Screening crystals that contain gallium for a given minimum optical phonon frequency

Problem: which of 14 crystals that contain gallium has a minimum optical phonon frequency of 181 cm⁻¹ within 6 cm⁻¹? The minimum optical phonon frequency is calculated one candidate at a time with PW91 in GPAW 26.7.0. Values of volume per atom for the candidates, from earlier calculations:

```
candidate  structure  volume per atom (Å³)
GaAlN2        P4/mmm                 9.191
GaInAsP         Pmm2                25.034
GaInSb2         P3m1                32.863
GaAlP2          P3m1                21.055
GaAs        wurtzite                23.902
AlGaSbP         Pmm2                25.157
GaInAs2        P-4m2                26.540
GaInAsP         P3m1                25.106
GaP         wurtzite                21.237
GaInSb2        P-4m2                32.818
GaSb        wurtzite                29.855
Al2GaInP4       P3m1                22.228
GaInP2         P-4m2                23.635
GaAlN2           R3m                11.394
```

Rule from earlier results, limited to crystals that contain gallium: a larger volume per atom mostly goes with a lower minimum optical phonon frequency. This rule guides the choice.

Starting with GaInAs2, the calculated minimum optical phonon frequency is 57 cm⁻¹. Since the value lies below the target, GaAlN2 (R3m) is chosen for its smaller volume per atom of 11.394 Å³. It yields 177 cm⁻¹. With this result the crystal matches the target of 181 cm⁻¹ within the tolerance, and the search stops.